Density of Ta3Nb2C5 (C2/m) tuned by strain along [010] under uniaxial stress

Task: find the strain along [010] under uniaxial stress at which the density of Ta3Nb2C5 (C2/m) reached 11.95 g/cm³, within 0.01 g/cm³. Calculations were run with LDA in VASP. Settings available for the runs: -1, 0, +1 and +2 %. Nothing in between could be run.

A first calculation at 0 % gave 12.08 g/cm³.

Since the value was too high and stretching a crystal usually lowers its density, the setting was moved to +2 %. That run gave 11.95 g/cm³. This result was close enough to the target of 11.95 g/cm³, within the tolerance, and the search was finished.